### Finding a target effective electron mass among crystals of four elements

I am searching 11 crystals of four elements for an effective electron mass of 0.18 mₑ, within 0.03 mₑ, calculating one candidate at a time with r2SCAN in VASP 6.6.1. The band gap for every candidate is known from previous runs. Here they are:

```
candidate,band gap (eV)
MgGeAsP (P-4),1.6
BaCaZr2O6 (I-42m),4.2
Rb2KInF6 (Fm-3m),6.3
Mg2ZnCdSe4 (Cm),2.0
BaCaZr2O6 (Fm-3m),3.8
Al2InSb2As (Cm),1.0
CdAg2SnS4 (Pmn2_1),0.7
MgSc2HfO6 (Imm2),3.6
BaSrSnO4 (Cmc2_1),3.5
LaGa2BiO6 (I-42m),2.9
MgIn4HgS8 (F-43m),1.4
```

Among crystals of four elements, a larger band gap has mostly gone with a larger effective electron mass in earlier results, so I let that guide the choice. Starting with BaSrSnO4, I get an effective electron mass of 0.39 mₑ. Above target. Next candidate: LaGa2BiO6, band gap 2.9 eV, which is smaller. It gives 0.37 mₑ. Too high. I moved to Mg2ZnCdSe4, whose band gap is smaller (2.0 eV), and got 0.16 mₑ. This is within tolerance, so the search ends here after three runs.